### Pb4TeSe2S (Pmmm): setting the mean nearest-neighbour distance by way of the share of Pb replaced by Sn

We want the share of Pb replaced by Sn at which Pb4TeSe2S (Pmmm) has a mean nearest-neighbour distance of 2.970 Å, give or take 0.003 Å. To find it we run LDA calculations with CP2K. Now, runs can be done at 0, 25, 50, 75 and 100 %, but not at any other setting.

The first run is at 25 %, and it comes out at 2.952 Å.

We're too low, and we need a second point to see the trend, so we run at 0 %. The result is 2.970 Å. That result is within the tolerance, and the search ends.